Our task is to find, among 10 crystals that contain gallium, a crystal whose minimum direct gap is 1.37 eV, within 0.10 eV. Each candidate is calculated in turn with LDA, using GPAW. The atomic positions and cell shapes come from an earlier relaxation with r2SCAN.

Each candidate's mean atomic mass is already available. The table below collects these values.

| candidate | structure | mean atomic mass (u) |
|---|---|---|
| Ga8AsP7 | Cm | 53.10 |
| Sc2GaInS6 | R3 | 46.68 |
| GaN | wurtzite | 41.87 |
| GaCuS2 | I-42d | 49.35 |
| KGaSiO4 | P6_3 | 28.70 |
| AlGaInP3 | Imm2 | 50.74 |
| AlGaIn2P4 | P-4m2 | 56.28 |
| AlGaSbP | P3m1 | 62.36 |
| ScGa5N6 | R3 | 39.80 |
| AlGaO3 | R3c | 28.94 |

For crystals that contain gallium, earlier results suggest that mean atomic mass and minimum direct gap mostly move in opposite directions. A candidate with a higher mean atomic mass is therefore likely to have a smaller minimum direct gap, and we choose accordingly.

Our first candidate, AlGaIn2P4, has a minimum direct gap of 1.11 eV. Since we are below the target, we choose a crystal with a lower mean atomic mass. Ga8AsP7, at 53.10 u, gives 1.41 eV. The search is finished, since this crystal comes close enough to 1.37 eV. It took two runs.